Ru (hcp): pressure for a specified density

Goal: a density of 12.81 g/cm³ for Ru (hcp), within 0.02 g/cm³, set by pressure. All runs are PBEsol calculations in GPAW. Only the following settings are available for runs: 0, 2.5, 5 and 10 GPa.

Run 1 is at 2.5 GPa: 12.71 g/cm³. The value is too low. Since pressure raises the density, the next run uses 10 GPa, which gives 12.97 g/cm³. A straight line through the last two runs reaches the target near 5.4 GPa. The nearest available setting, 5 GPa, gives 12.80 g/cm³. The result lies within the tolerance, and no further runs are needed.